Worked exercise: using r2SCAN in VASP, determine the strain along [110] under uniaxial stress for which the mean nearest-neighbour distance of Si2GeC (P-4m2) equals 2.1053 Å to within 0.0006 Å. Runs are available at -1, 0, +1 and +2 % only, so the answer must be sought among these settings.

Starting at +1 %, the result is 2.1123 Å.
Our value is too high at this stage. Since stretching a crystal usually moves its atoms apart, the next setting to try is -1 %, and it gives 2.1049 Å.
We are within the tolerance, so the search is complete.
By interpolation between the runs made, the value would equal 2.1053 Å at roughly -0.89 %.